Among 11 crystals of four elements, we search for one with a formation energy of -0.4628 eV/atom within 0.0300 eV/atom. Candidates are computed one by one using PET-OMAD-S+D3(BJ) in UPET 0.3.1. The table below lists the volume per atom of each candidate, known from earlier calculations.

| candidate | structure | volume per atom (Å³) |
|---|---|---|
| Ir2SbAsS2 | P2_1 | 16.722 |
| Al2In2AsP3 | Amm2 | 22.750 |
| Al4Te2SeS | Cm | 25.343 |
| NaInCd2Se4 | I-42m | 28.105 |
| ZnSiAsP | P-4 | 19.410 |
| Al2GaSb2As | Imm2 | 25.950 |
| BiSb3Te4Se2 | Pm | 28.456 |
| Y2Al3In3N8 | R-3m | 11.119 |
| Na2Al2Se3S | P3m1 | 23.396 |
| Y2ScGaN4 | R3m | 11.950 |
| Cd3TeSeS | Pmm2 | 27.846 |

Within crystals of four elements, previous results link a larger volume per atom mostly to a higher formation energy. The next candidate is chosen with this in mind.

Starting with Na2Al2Se3S yields -0.8311 eV/atom. A larger volume per atom is needed, and BiSb3Te4Se2 (28.456 Å³) is calculated next, returning -0.2106 eV/atom. A straight line through the last two results puts the target at a volume per atom of about 26.399 Å³. Closest among those left is Al2GaSb2As (25.950 Å³), which gives -0.1136 eV/atom. This departure for Al2GaSb2As shows that volume per atom does not fully determine the outcome. We continue with the remaining candidates. Since the value is too high, Al4Te2SeS is tried next, having a smaller volume per atom of 25.343 Å³. It yields -0.4557 eV/atom. At -0.4557 eV/atom, the value for Al4Te2SeS satisfies the target.